Finding the share of Sb replaced by As at which InSb (I-4m2) reaches a target lattice parameter a

The question is which share of Sb replaced by As gives InSb (I-4m2) a lattice parameter a of 5.719 Å, with a tolerance of 0.020 Å. PBE calculations in the unnamed plane-wave code settle it. Only the settings 0, 25, 50, 75 and 100 % are available for calculation, and no values in between can be run.

First, 0 %: the run gives 5.917 Å. The search began at the limit of the available settings, and the result there was too high. With only one direction left open, the next run took 50 % and returned 5.722 Å. That result is within the tolerance, and the search stops after two runs.